## Among films that contain gallium, one crystal with the wanted ionisation energy

Calculations with MS2 in GPAW 26.7.0 are used to identify which of 12 films that contain gallium reaches an ionisation energy of 5.9 eV, within 0.1 eV. The candidates are treated one at a time. Relaxation of the crystal structures preceded these calculations and was carried out with PBEsol.

Each candidate's band gap is known from earlier work of this kind and is shown in the following table.

| candidate | crystal structure | film | band gap (eV) |
|---|---|---|---|
| Al4GaP5(100) | I-4 | 4.3 Å | 0.89 |
| AlGaAsP(010) | Pmc2_1 | 13.6 Å | 1.32 |
| Al2GaP3(11-20) | P3m1 | 3.9 Å | 2.47 |
| GaP(10-10) | wurtzite | 13.3 Å | 1.60 |
| GaAlAs2(11-20) | R3m | 12.1 Å | 1.15 |
| AlGaInAs3(11-20) | P3m1 | 8.2 Å | 1.26 |
| GaIn3As2P2(010) | Cm | 6.2 Å | 0.54 |
| Ga3SbAsP(11-20) | P3m1 | 8.1 Å | 0.97 |
| Al2Ga2GeO8(001) | C2/m | 22.9 Å | 1.81 |
| GaAs(110) | zinc blende | 4.0 Å | 1.70 |
| Ga2SbAs(110) | – | 8 Å, Sb at the surface | 0.55 |
| GaN(110) | zinc blende | 7.9 Å | 1.73 |

For films that contain gallium, earlier work suggests a general tendency: where the band gap is larger, the ionisation energy is mostly higher as well. The search makes use of this.

Beginning with GaP(10-10), the ionisation energy is found to be 5.4 eV.

Too low, then. Moving to a larger band gap leads to Al2Ga2GeO8(001) (1.81 eV), for which the calculation returns 6.9 eV.

A linear estimate from the last two results gives a band gap of about 1.67 eV. GaAs(110) is nearest among those left. Its band gap is 1.70 eV, and it gives 5.4 eV.

With the value below the target, GaN(110) is chosen for its larger band gap of 1.73 eV. Its result is 5.9 eV.

This crystal is therefore the one sought, and the search ends here.